### Search over strain along [0001] under uniaxial stress for a target uniaxial stress in Ti2Si3C5 (P3m1)

Calculations with PBEsol in VASP 6.6.1 were run to find the strain along [0001] under uniaxial stress that brings the uniaxial stress of Ti2Si3C5 (P3m1) to 2.49 GPa, within 0.30 GPa. Only the following settings are available for the runs: -1, -0.5, +0.5 and +1 %.

At -0.5 %, the first run gives -1.50 GPa.

Because more stretching needs more tensile stress, a value that is too low calls for a move toward +1 %. The run there gives 3.07 GPa.

The target lies between the results at -0.5 % and +1 %, so the next run is at +0.5 %, between them. It gives 1.53 GPa.

Although 2.49 GPa lies between the results for +0.5 % and +1 %, two neighbouring settings, neither is within the tolerance, and the search stops without a match. The nearer is +1 %, giving 3.07 GPa. Linear interpolation between them reaches the target at about +0.81 %.